The question here is at which strain along [001] under uniaxial stress the transverse strain of Ir3Ge7 (Im-3m) reaches −0.243 %, within 0.030 %. We answer it with calculations using r2SCAN in VASP. Results can be looked up for the settings -1, -0.5, +0.5 and +1 %, but not for any intermediate setting.

The search begins with a run at +0.5 %. The result is −0.127 %. We know that a crystal that is stretched in one direction usually shrinks across it. With the value too high, the next run uses +1 % and gives −0.248 %. That is close enough to the target of −0.243 %, and the search ends after two runs.